Searching films with (010) faces that contain tellurium for a wanted electron affinity

Among 13 films with (010) faces that contain tellurium, we looked for one with an electron affinity of 3.584 eV, within 0.040 eV. The electron affinity was calculated with LDA in VASP, candidate by candidate. The table shows the band gap of the candidates, as found in earlier calculations.

| candidate | crystal structure | film | band gap (eV) |
|---|---|---|---|
| Ge5Te4S(010) | Cm | 8.1 Å | 0.544 |
| Bi3SbTe4S2(010) | Cm | 4.2 Å | 1.080 |
| Zn3Hg2Te4Se(010) | Imm2 | 6.5 Å | 0.742 |
| Ga2Te3(010) | Cc | 14.2 Å | 0.423 |
| Bi3SbTe5Se(010) | Cm | 4.3 Å | 0.969 |
| ZnCd2Hg3Te6(010) | Cm | 6.7 Å | 1.367 |
| Sb4Te3S3(010) | C2/m | 8.2 Å | 0.766 |
| GeSnTe2(010) | Cm | 8.5 Å | 0.422 |
| MgZn2TeS2(010) | – | 12 Å, Te at the surface | 1.098 |
| Zn2CdHg2Te5(010) | Cm | 4.4 Å | 1.726 |
| Sb4Te3Se3(010) | Cm | 4.1 Å | 1.189 |
| Pt2TeSeS2(010) | Cm | 3.8 Å | 0.441 |
| BiSb3Te4S2(010) | Cm | 4.2 Å | 1.028 |

Among films with (010) faces that contain tellurium, a larger band gap had mostly gone with a smaller electron affinity in earlier results. We used this to choose. First came Bi3SbTe5Se(010). Its electron affinity was 3.839 eV. Too high. The next candidate needed a larger band gap. Sb4Te3Se3(010) had 1.189 eV and gave 3.813 eV. The result was above the target. We chose ZnCd2Hg3Te6(010), whose band gap was larger at 1.367 eV. It gave 4.042 eV. The result for ZnCd2Hg3Te6(010) moved away from the target. This went against the rule of thumb. So band gap was not all that counted. The search went on. To lower the result, we select Zn2CdHg2Te5(010), with a larger band gap of 1.726 eV. Its value is 3.597 eV. This was the crystal we were looking for. The search stopped.